It is to be determined at which share of Ga replaced by Al the band gap of GaInN2 (P3m1) is 0.77 eV, with a tolerance of 0.03 eV. PBEsol calculations in the unnamed plane-wave code are used for this. The choice of setting is confined to 0, 33.3, 66.7 and 100 %, as runs cannot be performed anywhere else.

A first run was made at 33.3 %, giving 0.56 eV. The result is too low. Since one run does not show which way to go, a second run was made at 66.7 %, giving 0.77 eV. This agrees with the target of 0.77 eV within the tolerance. The search is therefore completed, after two runs.